The target is a longitudinal speed of sound of 5.475 km/s, within 0.050 km/s. The candidates are 11 crystals of space group Pmm2 that contain palladium. Each is calculated in turn with PET-OMat-S in UPET. Below, each candidate appears with its known mean atomic mass.

```
candidate     mean atomic mass (u)
NiPdSiGe                        66
MnCo2Ni4Pd                      64
NiPdGe2                         78
Fe8Co4NiPd3                     66
CoCuPdSn                        87
Hf2PdPtSiGe                    127
FeNi2Pd                         70
CoNi2Pd                         71
Fe3Ni4Pd2Pt3                   100
PdIrSi2                         89
Co6CuPd                         65
```

Among crystals of space group Pmm2 that contain palladium, a higher mean atomic mass mostly goes with a lower longitudinal speed of sound. Earlier results show this. We use it to pick the next candidate.

The search begins with CoNi2Pd. It gives 5.282 km/s. Too low. The next candidate needs a lower mean atomic mass. We take MnCo2Ni4Pd, at 64 u. The result is 5.431 km/s. This crystal is the one we were looking for. The search ends.